# Pressure as a control on the density of Li2GaAu (F-43m)

We want the density of Li2GaAu (F-43m) at 7.89 g/cm³, within 0.06 g/cm³. Calculations with r2SCAN in GPAW tell us which pressure achieves this. The answer has to come from a fixed set of settings, because runs are possible only at 0, 5, 10 and 15 GPa.

A first calculation at 10 GPa gives 8.77 g/cm³.

So far the result is too high. We know that pressure raises the density. This points us to 5 GPa, and the run there gives 8.36 g/cm³.

The last two runs, joined by a straight line, put the target at about -0.7 GPa. We take 0 GPa as the nearest setting and find 7.85 g/cm³.

This result meets the target within the tolerance, and the search ends.

The table below lists every run described above, in the order in which we made them.

```
pressure (GPa)  density (g/cm³)
10                         8.77
5                          8.36
0                          7.85
```